At which shear strain between [100] and [001] does the band gap of CrCuSnS4 (Imma) reach 0.39 eV, within 0.01 eV? Calculations with PBEsol in GPAW answer the question. Calculations are available only at 0, +1.5, +3 and +4.5 %.

Starting at 0 %, the result is 0.42 eV. The search began at the end of the range of settings, where the result came out too high. This leaves settings on one side only. With +3 % the calculation gives 0.35 eV.

A linear estimate from the two latest runs gives about +1.3 %. Running at +1.5 %, the closest available setting, yields 0.39 eV. This meets the target of 0.39 eV within the tolerance, which ends the search.